## The pressure needed for a given density of HgS (P3_221)

This section finds the pressure at which the density of HgS (P3_221) comes to 8.18 g/cm³, within 0.03 g/cm³, using calculations with r2SCAN+D3(BJ) in VASP. Calculations are available only at 0, 0.5, 1, 1.5 and 2 GPa.

The first run, at 0 GPa, gives 8.00 g/cm³. So far the value is too low. It is known that pressure raises the density, and this points to 1 GPa as the next setting. The calculation there gives 8.31 g/cm³. By a linear estimate from the last two runs, the target lies at about 0.58 GPa. The closest setting that can be used is 0.5 GPa, and it gives 8.17 g/cm³. This meets the target of 8.18 g/cm³ within the tolerance, which ends the search.

Each of the runs described so far appears in the table below, in the order in which it was carried out.

```
pressure (GPa)  density (g/cm³)
0                          8.00
1                          8.31
0.5                        8.17
```